**Tuning the minimum direct gap of CuI (wurtzite) through the strain along [0001] under uniaxial stress**

The aim of this part of the work was to locate the strain along [0001] under uniaxial stress for which the minimum direct gap of CuI (wurtzite) equals 1.128 eV within a tolerance of 0.005 eV. The calculations were carried out with PBE in VASP. Since runs are possible only at 0, +1, +2 and +3 %, the answer is restricted to these values.

The first calculation, at 0 %, gives 1.159 eV. With the first run at the edge of the range giving too high a value, the search could continue in one direction only, and the run at +1 % then gave 1.130 eV. This value lies within the tolerance, so the search was complete after two runs.